We search for the pressure that brings the maximum zone-centre phonon frequency without LO shift of LiI (rock salt) to 156.9 cm⁻¹, with a tolerance of 4.0 cm⁻¹. Each run uses r2SCAN in GPAW 26.7.0. Only the settings 0, 1, 2, 3 and 4 GPa are available for runs.

The search begins at 4 GPa, with a result of 212.5 cm⁻¹.

The first result, taken at an end of the range, was too high. This leaves only one direction open. Running with 3 GPa gives 195.5 cm⁻¹.

A straight line through the last two runs reaches the target at about 0.7 GPa. The nearest available setting is 1 GPa, which gives 158.2 cm⁻¹.

This falls within the tolerance. The search is complete after three runs.